## Search over share of Nb replaced by V for a chosen formation energy of TaNbN2 (P321)

Target: a formation energy of -1.2745 eV/atom for TaNbN2 (P321), within 0.0030 eV/atom. Calculations with PBEsol in VASP search over share of Nb replaced by V. Available settings for runs: 0, 33.3, 66.7 and 100 %, and none in between.

A first calculation at 0 % yields -1.3700 eV/atom. The first run used the extreme setting and gave a value that is too low, so only settings on one side remain. The next is 33.3 %, which gives -1.3381 eV/atom. The last two runs, joined by a straight line, point to about 100 %. 100 % is the closest available and gives -1.2685 eV/atom. The target lies between the results at 33.3 % and 100 %, so 66.7 % is next. It gives -1.2831 eV/atom. The search ends without a match. The target of -1.2745 eV/atom falls between the results for 66.7 % and 100 %, both outside tolerance. 100 % comes closest with -1.2685 eV/atom, and linear interpolation puts the target at about 86 %.